Problem: for PbTe (zinc blende), which pressure brings the density to 9.14 g/cm³ within 0.30 g/cm³? Each trial is a PBE calculation in the unnamed code. The available settings are limited to -2, -1, 0, 4.2, 7, 9, 18, 30, 45 and 60 GPa.

At 0 GPa, the first run gives 5.63 g/cm³. So far the result is too low, and pressure raises the density. This points to 7 GPa, which gives 6.83 g/cm³. A straight line through the last two runs reaches the target at about 20.5 GPa. The nearest available setting is 18 GPa, which gives 8.04 g/cm³. A linear estimate gives about 28.0 GPa. The nearest setting that can be run is 30 GPa. It gives 9.03 g/cm³. This is within the tolerance, and the search stops here, after four runs.

The following table summarizes every run described above, in order.

```
pressure (GPa)  density (g/cm³)
0                          5.63
7                          6.83
18                         8.04
30                         9.03
```